**Finding the pressure that gives InCuBr4 (C2/m) a chosen minimum direct gap**

This section determines the pressure that brings the minimum direct gap of InCuBr4 (C2/m) to 0.506 eV within 0.006 eV. The calculations use PBE+D3(BJ) in GPAW. We can run the calculation only at 0, 0.5, 1, 1.5 and 2 GPa.

A first calculation at 0 GPa returns 0.420 eV. With the first run at the outermost setting and its value too low, all remaining settings lie on a single side. The calculation therefore continues with 0.5 GPa, which yields 0.450 eV. A linear estimate from the last two runs places the target near 1.43 GPa. We run at 1.5 GPa, the closest available setting, and obtain 0.508 eV. This meets the target 0.506 eV within the tolerance and ends the search after three runs.